### Search for a given elastic constant C11 among crystals that contain boron

Among 13 crystals that contain boron, one is sought whose elastic constant C11 equals 171 GPa, to within 8 GPa. Candidates are calculated one after another with PET-MAD-S 1.6, using UPET 0.3.1.

Previous calculations have established the mean nearest-neighbour distance of each candidate, and these values are summarized in the table.

```json
[
  {"candidate": "B4As2PN", "structure": "R3m", "mean nearest-neighbour distance (Å)": 1.8567},
  {"candidate": "B2PN", "structure": "P3m1", "mean nearest-neighbour distance (Å)": 1.6961},
  {"candidate": "TiBN2Cl", "structure": "I-4m2", "mean nearest-neighbour distance (Å)": 1.7505},
  {"candidate": "BAs", "structure": "zinc blende", "mean nearest-neighbour distance (Å)": 2.0718},
  {"candidate": "InBP2", "structure": "P-4m2", "mean nearest-neighbour distance (Å)": 2.1780},
  {"candidate": "GaBP2", "structure": "P-4m2", "mean nearest-neighbour distance (Å)": 2.1091},
  {"candidate": "BP", "structure": "zinc blende", "mean nearest-neighbour distance (Å)": 1.9660},
  {"candidate": "Ga2InB3N6", "structure": "P3m1", "mean nearest-neighbour distance (Å)": 1.6950},
  {"candidate": "InB3Sb4", "structure": "P-43m", "mean nearest-neighbour distance (Å)": 2.3947},
  {"candidate": "AlBAs2", "structure": "P-4m2", "mean nearest-neighbour distance (Å)": 2.2264},
  {"candidate": "ZrTaB2", "structure": "R-3m", "mean nearest-neighbour distance (Å)": 2.3498},
  {"candidate": "Na2InBC2", "structure": "P-6m2", "mean nearest-neighbour distance (Å)": 2.2300},
  {"candidate": "AlBP2", "structure": "P-4m2", "mean nearest-neighbour distance (Å)": 2.1163}
]
```

In crystals that contain boron, a larger mean nearest-neighbour distance has usually been associated with a lower elastic constant C11. This observation, limited to crystals that contain boron, guides the order in which candidates are examined.

The first calculation concerns B4As2PN and yields an elastic constant C11 of 259 GPa.

As the result is too high, BAs is chosen next, its mean nearest-neighbour distance of 2.0718 Å being larger. It produces 252 GPa.

Since the value exceeds the target, the search turns to a crystal with a larger mean nearest-neighbour distance, namely Na2InBC2 (2.2300 Å). The result is 36 GPa.

A linear estimate from the last two results puts the target near a mean nearest-neighbour distance of 2.1311 Å. Of the candidates still available, AlBP2, at 2.1163 Å, is closest, and its calculation yields 205 GPa.

Because this value is above the target, the next calculation concerns InBP2, whose mean nearest-neighbour distance is larger, at 2.1780 Å. It returns 176 GPa.

The result matches the target of 171 GPa, so this crystal is the one sought, found after five runs.